The question is which of 13 crystals that contain nickel has a Fermi velocity of 2.5 ×10⁵ m/s, within 0.2 ×10⁵ m/s. It is answered by calculating the Fermi velocity of the candidates one by one, with PBEsol in GPAW. Earlier calculations have provided the volume per atom of all candidates. They are collected in the following table.

| candidate | structure | volume per atom (Å³) |
|---|---|---|
| MnInNiAu | F-43m | 15.400 |
| Ni3Ir | Pmm2 | 11.514 |
| AlCoNiRu | I-4m2 | 11.988 |
| AlNiCuIr | P4mm | 12.279 |
| FeNiPdRh | Pmmm | 12.750 |
| CoNiTe2 | R-3m | 17.408 |
| LuNi2Sn | Heusler | 15.672 |
| Zr2NiPd | P4/mmm | 16.947 |
| TiNi2Sn | Heusler | 13.744 |
| NiPtSi | I-4m2 | 13.809 |
| Hf2NiRu | P4/mmm | 16.085 |
| InCo2Ni | Cmmm | 12.676 |
| Ni2AgSn | Heusler | 14.085 |

From earlier results it is known that, for crystals that contain nickel, the Fermi velocity is mostly higher when the volume per atom is larger. This rule, which is limited to crystals that contain nickel, is followed here.

The search is started with Ni2AgSn. Its Fermi velocity comes out as 6.4 ×10⁵ m/s.

This result is too high, so a crystal with a smaller volume per atom is chosen next: Ni3Ir, whose volume per atom is 11.514 Å³. It gives 1.8 ×10⁵ m/s.

By a linear estimate through the last two points, a volume per atom of about 11.905 Å³ would be needed. Of the candidates not yet calculated, AlCoNiRu comes nearest, at 11.988 Å³, and its result is 2.4 ×10⁵ m/s.

Since the result is close enough to the target, 2.5 ×10⁵ m/s, this crystal is taken as the answer.